For PbF2 (fluorite), we look for the share of Pb replaced by Ba at which the Poisson's ratio comes to 0.359, allowing 0.002 either way. We use PBEsol in Quantum ESPRESSO 7.5 for each calculation. The available settings are 0, 25, 50, 75 and 100 %, and runs can only be done at these values.

We start at 25 % and get 0.349.

We are below the target, and one run is not enough to know the direction. So the next run is at 0 %, and it gives 0.358. This falls within the tolerance, so the search is finished.